**Finding the share of O replaced by N that gives Ca3ZnCu2O6 (P2/m) the wanted lattice parameter c**

The question addressed here is at which share of O replaced by N the lattice parameter c of Ca3ZnCu2O6 (P2/m) reaches 8.17 Å, within 0.03 Å, and calculations with UPET at the PET-OMat-S level are used to answer it. Calculations are available only at 0, 4.17, 8.33 and 16.67 %, so the answer has to be drawn from these settings.

At 8.33 %, the initial calculation yields 7.55 Å. Being too low, the value calls for a second run to find the direction, and at 4.17 % this yields 7.52 Å. Reversing direction after a step the wrong way, the search continues at 16.67 % and obtains 8.18 Å. Since this meets the target of 8.17 Å within the tolerance, the search ended here, having required three runs in all.